For AlCu2BS4 (I-4), find the biaxial strain in the (001) plane that gives a maximum zone-centre phonon frequency without LO shift of 598.2 cm⁻¹, within 0.7 cm⁻¹. Method r2SCAN, program unnamed. Only -0.8, 0, +0.8 and +1.6 % are available as settings.

First run at 0 %: 603.9 cm⁻¹. The value is above target. One run does not show which way to go, so +0.8 % is tried next, giving 598.5 cm⁻¹. This lies within tolerance. No further runs are needed.